# Adjusting biaxial strain in the (11-20) plane to reach a target maximum zone-centre phonon frequency without LO shift in AlN (wurtzite)

The question is: what biaxial strain in the (11-20) plane brings the maximum zone-centre phonon frequency without LO shift of AlN (wurtzite) to 702.0 cm⁻¹, to within 2.0 cm⁻¹? The calculations use PBE+D3 in SIESTA 5.4.2. Only the following settings can be used in a run: 0, +0.8, +1.6 and +2.4 %.

We start at 0 %. The result is 720.5 cm⁻¹. The result of the first run, made at the edge of the range of settings, was above the target. This leaves settings on one side only. Of these, +0.8 % is run next, with the result 714.9 cm⁻¹.

A straight line through the last two runs reaches the target at about +2.64 %. The nearest available setting is +2.4 %, and it gives 688.7 cm⁻¹. The linear estimate from the last two runs is about +1.59 %. At +1.6 %, the nearest available setting, the result is 703.1 cm⁻¹. This is within the tolerance, so the search ends.